**Matching a target electron affinity within a set of films that contain oxygen**

We calculate the electron affinity of 12 films that contain oxygen one by one with HSE03 in VASP until one reaches 4.55 eV within 0.10 eV. We use crystal structures that were relaxed beforehand with PBEsol. The following table shows the band gap of each candidate, taken from earlier calculations.

```
candidate        crystal structure                    film  band gap (eV)
Ta2O5(010)                       –  13 Å, O at the surface           2.00
ZrHfO4(110)                 I4_1/a                   5.4 Å           4.07
TiSiO4(100)                   Cmmm                  15.6 Å           2.20
Sc2O3(0001)                      –   7 Å, O at the surface           6.36
SnSiO4(001)                P-42_1m                  11.9 Å           1.41
Bi2SO2(100)                 I4/mmm                   7.6 Å           2.26
Y2ScAlO6(11-20)              P-6m2                   7.0 Å           4.33
MgZnO2(110)                 P4/mmm                   8.5 Å           2.65
HfWO4(100)                    P2_1                   9.8 Å           0.68
MgZn3O4(11-20)                P3m1                   8.1 Å           3.07
CoSbO4(110)                   Imma                   6.3 Å           2.72
SrMgTi2O6(0001)                  –  9 Å, Sr at the surface           3.15
```

Earlier results for films that contain oxygen show that those with a larger band gap mostly have a smaller electron affinity. This guides the choice of candidates.

We calculate MgZnO2(110) first and obtain 2.75 eV. Since the result is too low, the next candidate has a smaller band gap. We choose SnSiO4(001) (1.41 eV) and obtain 4.83 eV. A straight line through the last two results crosses the target at a band gap near 1.58 eV. We therefore calculate Ta2O5(010), whose band gap of 2.00 eV is closest, and get 4.49 eV. The calculation for Ta2O5(010) gives 4.49 eV, which meets the target. The search takes three runs.